This search concerns 13 crystals of four elements, of which one with a volume per atom within 0.80 Å³ of 18.25 Å³ is to be found. Each candidate is evaluated separately in UPET 0.3.1 with PET-MAD-S 1.6+D3(BJ).

The mean atomic mass is known for all candidates, as shown in the table.

```
candidate    structure  mean atomic mass (u)
YTaBr2Cl6           P1                 64.24
GeSnBi4Se8          Cm                118.50
Sc2InBiTe6          Pm                117.93
AlGa3In4N8          Pm                 50.47
K5AuAsP         P6_3mc                 62.29
BaCd2SeC          P3m1                 90.63
In8Te2Se3S3         Pm                 94.18
BaSr7Zn4S12         Pm                 58.20
YScAlN3           Pmmm                 33.81
Zn4Te2SeS         Amm2                 78.47
MgZnCd2Te4         I-4                103.11
MgAg2GeS4         Ama2                 55.11
Al2Cu2SeS3          C2                 44.53
```

Earlier results for crystals of four elements show that those with a higher mean atomic mass mostly have a larger volume per atom. This is used to guide the choice of candidates.

Starting with K5AuAsP, a value of 32.36 Å³ was obtained.

To bring the value down, the search moved to a lower mean atomic mass: YScAlN3, with 33.81 u, gave 11.46 Å³.

A straight line through the last two results put the target at a mean atomic mass of about 43.06 u. Of the remaining candidates, Al2Cu2SeS3 came nearest (44.53 u) and gave 18.78 Å³.

The target of 18.25 Å³ is thereby met within the tolerance, and this crystal is identified as the one sought.